Which of 13 crystals of space group P3m1 has an elastic constant C12 of 99.7 GPa, within a tolerance of 6.0 GPa? To answer this, the elastic constant C12 is computed for each candidate in turn with MACE-MPA-0 in MACE 0.3.16. Earlier calculations provide the mean nearest-neighbour distance of each candidate, as listed in the following table.

```
candidate    mean nearest-neighbour distance (Å)
Al2In2Sb2PN                                2.346
Al4Co3Ni4                                  2.385
In3NiAg                                    2.746
Al2CuPt2                                   2.517
Al5NiCuPt2                                 2.495
TaW5N6                                     1.994
HfTiVN3                                    2.132
Ta2V2CN3                                   2.108
AlGa3In4P8                                 2.443
TiMoC                                      2.116
BaInAuAs2                                  2.817
NbGaGeC                                    2.214
BeCd5Se3S3                                 2.500
```

Prior results for crystals of space group P3m1 suggest that the elastic constant C12 is mostly lower where the mean nearest-neighbour distance is larger, and the search makes use of this relation.

The first candidate is TiMoC, and its elastic constant C12 comes out at 189.3 GPa.

As the result is too high, Al5NiCuPt2 is chosen next, its mean nearest-neighbour distance of 2.495 Å being larger. It produces 97.0 GPa.

With this value the search is complete, as this crystal meets the requirement.